Which of 14 crystals that contain gallium has a formation energy of −0.284 eV/atom, within 0.040 eV/atom? Candidates were calculated one at a time using r2SCAN in VASP.

Previously calculated mean nearest-neighbour distances of the candidates are listed below.

\begin{tabular}{lrr}
\hline
candidate & structure & mean nearest-neighbour distance (Å) \\
\hline
Ga3AsP2 & Cm & 2.374 \\
Ga2GeTe4 & I-4m2 & 2.789 \\
Ga3In3As5P & Pmm2 & 2.488 \\
AlGaCdTe2S2 & C2 & 2.422 \\
AlGaIn6Se8 & Amm2 & 2.615 \\
AlGa2N3 & Imm2 & 1.907 \\
YAl2GaN4 & C2/m & 2.051 \\
AlGa5Sb6 & C222 & 2.658 \\
GaAlSb2 & P-4m2 & 2.666 \\
Al5Ga3Sb2As6 & Cm & 2.482 \\
AlGa3Cu4O8 & C2/m & 1.885 \\
AlGa7C6 & Pm & 2.005 \\
AlGaAsP & Pmm2 & 2.401 \\
Ga5Sb3As2 & R3m & 2.534 \\
\hline
\end{tabular}

Among crystals that contain gallium, earlier data showed mean nearest-neighbour distance and formation energy mostly rising together: a larger mean nearest-neighbour distance usually meant a higher formation energy. Candidates were picked accordingly.

Run one was done for YAl2GaN4 and gave −1.138 eV/atom.

Since the value fell short of the target, Ga5Sb3As2 was chosen for its larger mean nearest-neighbour distance of 2.534 Å. The result was −0.285 eV/atom.

The result met the target of −0.284 eV/atom within the tolerance, so this was the crystal being sought.